For BaSe (rock salt), which pressure brings the lattice parameter a to 6.27 Å? We accept a result within 0.01 Å. Calculations are done with LDA, using Quantum ESPRESSO 7.5. Only 0, 1.5, 3 and 6 GPa can be used as settings.

First run: 0 GPa. Result: 6.49 Å. The value so far is too high. Since pressure usually shortens the lattice parameters, the next setting is 1.5 GPa. It gives 6.43 Å. A straight line through the last two runs reaches the target at about 5.5 GPa. The nearest available setting is 6 GPa. It gives 6.27 Å. That is close enough to 6.27 Å. We stop here.

The table lists all runs described above, in the order they were made.

```
pressure (GPa),a (Å)
0,6.49
1.5,6.43
6,6.27
```